The question was which of these 14 crystals of three elements has a mean nearest-neighbour distance of 1.779 Å, give or take 0.030 Å. I ran the candidates one by one with PET-MAD-S 1.6 in UPET 0.3.1.

Each candidate's mean atomic mass was already available:

| candidate | structure | mean atomic mass (u) |
|---|---|---|
| TiTaMo4 | Cmmm | 102.1 |
| VSiC2 | R3m | 25.8 |
| ZnPbTe2 | I4/mcm | 131.9 |
| MgTa2O6 | P4_2/mnm | 53.6 |
| GaInAs2 | P3m1 | 83.6 |
| Fe2SiP | Pmc2_1 | 42.7 |
| Zn5Te3Se2 | R3m | 86.8 |
| GaIn4Sb5 | R3m | 113.8 |
| HfNbN2 | P6_3/mmc | 74.9 |
| Rb2GeF6 | Fm-3m | 39.7 |
| Ta6CN2 | P312 | 125.1 |
| B3P2N | P3m1 | 18.1 |
| GaInF6 | R-3 | 37.3 |
| Ti3Ta2Al11 | P4mm | 50.1 |

Earlier results help here. For crystals of three elements, those with a higher mean atomic mass mostly show a larger mean nearest-neighbour distance. So the mean atomic mass guides the search.

1. I started with GaInF6, which gave 1.914 Å.
2. That is too high, so I picked a crystal with a lower mean atomic mass: VSiC2, at 25.8 u. It gave 1.905 Å.
3. Too high. Next was B3P2N, with a lower mean atomic mass of 18.1 u. The result was 1.773 Å.

That matches 1.779 Å within the tolerance. This is the one. It took three runs.